# Selecting from crystals of space group Imm2 that contain oxygen by band gap

The question was which of 15 crystals of space group Imm2 that contain oxygen came to a band gap of 2.534 eV, within 0.100 eV. Candidates were calculated one after the other with PBEsol in ABINIT. The mean nearest-neighbour distance of each candidate was already known from earlier calculations:

| candidate | mean nearest-neighbour distance (Å) |
|---|---|
| LiNO2 | 1.501 |
| ScAl2GaO6 | 1.877 |
| SiGeSn2O8 | 1.860 |
| ZrTiPb2O6 | 2.036 |
| YScAl2O6 | 1.932 |
| LaScAl2O6 | 1.956 |
| ScAl2InO6 | 1.923 |
| HfTiPb2O6 | 2.040 |
| TiSnPb2O6 | 2.049 |
| LuScAl2O6 | 1.928 |
| BaSrHf2O6 | 2.178 |
| Ti2SiGeO8 | 1.837 |
| NaLi2N3O6 | 1.507 |
| HfSiGeSnO8 | 1.858 |
| Cu2GeO3 | 1.831 |

Guide for the choice: in earlier results for crystals of space group Imm2 that contain oxygen, those with a larger mean nearest-neighbour distance mostly also had a larger band gap.

The first crystal calculated was Ti2SiGeO8, with a result of 1.436 eV.

The last result was below the target. Next was ZrTiPb2O6, chosen for its larger mean nearest-neighbour distance of 2.036 Å, and it gave 2.356 eV.

The last two results, joined by a straight line, placed the target near a mean nearest-neighbour distance of 2.075 Å. The nearest candidate left, TiSnPb2O6 at 2.049 Å, was run next and gave 2.561 eV.

The value fell within the tolerance, so the search ended with this crystal.